This search looks for the biaxial strain in the (001) plane that gives Al2CuPt (P2/m) a volume per atom of 14.512 Å³, allowing 0.050 Å³. All runs are done in MACE with MACE-MPA-0. The settings at which a run can be performed are -3, -1.5, 0, +1.5 and +3 %, and no intermediate values are available.

At 0 %, the first calculation yields 14.281 Å³. With the result too low, the search turns to the side indicated by physics: stretching a crystal usually gives it more volume. Accordingly, +3 % is run next and returns 14.778 Å³.

Fitting a straight line to the last two results puts the target near +1.4 %. The run is made at +1.5 %, the nearest available setting, and gives 14.521 Å³. The result matches 14.512 Å³ within the tolerance. The search ends here.